For SnPb4Te4Se (Imm2), we seek the share of Te replaced by S at which the density equals 7.32 g/cm³ within 0.02 g/cm³, using PET-MAD-S 1.6 calculations in UPET. For reference, the available settings are 0, 25, 50, 75 and 100 %, and no others.

Starting at 25 %, the calculation gives 7.48 g/cm³. With the value too high and only one point so far, we add a run at 75 %, which gives 7.26 g/cm³.

A linear estimate from the last two runs puts the target near 61 %. The closest setting that can be used is 50 %, and it gives 7.37 g/cm³. No setting meets the target of 7.32 g/cm³. The neighbouring settings 50 % and 75 % give results on either side of it, and both fall outside the tolerance. Of these, 50 % comes closest at 7.37 g/cm³. Interpolating linearly, the target would be reached at about 61 %.